# A wanted elastic constant C11 among crystals of the CsCl type: work so far

The task is to find, among 11 crystals of the CsCl type, a crystal whose elastic constant C11 is 150.4 GPa to within 20.0 GPa. Each candidate is calculated separately using the unnamed plane-wave code with PBEsol.

Before choosing, I collected the mean nearest-neighbour distance of each candidate from earlier calculations, as shown in the following table.

<table>
<tr><th>candidate</th><th>mean nearest-neighbour distance (Å)</th></tr>
<tr><td>CdAg</td><td>2.864</td></tr>
<tr><td>CoGe</td><td>2.497</td></tr>
<tr><td>VMo</td><td>2.630</td></tr>
<tr><td>LuAu</td><td>3.012</td></tr>
<tr><td>CaLi</td><td>3.412</td></tr>
<tr><td>GaCo</td><td>2.459</td></tr>
<tr><td>MgAu</td><td>2.821</td></tr>
<tr><td>ThDy</td><td>3.376</td></tr>
<tr><td>ZrRu</td><td>2.799</td></tr>
<tr><td>HfOs</td><td>2.793</td></tr>
<tr><td>SrCd</td><td>3.444</td></tr>
</table>

Earlier results for crystals of the CsCl type show that those with a larger mean nearest-neighbour distance mostly have a lower elastic constant C11, and I used this to guide my choice.

I started with VMo. Its elastic constant C11 comes out as 412.6 GPa.

The value is above the target. I therefore chose ThDy, with its larger mean nearest-neighbour distance of 3.376 Å, and got 4.6 GPa.

A straight line through the last two results puts the target at a mean nearest-neighbour distance of about 3.109 Å. Of the remaining candidates, LuAu comes nearest (3.012 Å), and it gives 153.2 GPa.

With this result, I have found the crystal I was looking for, after three runs.